The aim was to find the pressure that brings the density of Ta3AgW4 (Pm) to 17.27 g/cm³, within a tolerance of 0.05 g/cm³, on the basis of PBE calculations carried out in VASP. Runs can be carried out only at 0, 5, 10 and 15 GPa, with no intermediate settings.

The search starts at 0 GPa with a result of 16.92 g/cm³. So far the value is too low. It is known that pressure raises the density, and the search therefore continues with 10 GPa, for which we obtain 17.60 g/cm³.

A straight line through the last two runs reaches the target at about 5.1 GPa. The nearest available setting is 5 GPa, which gives 17.27 g/cm³. This agrees with the target of 17.27 g/cm³ within the tolerance, and the search therefore ends here.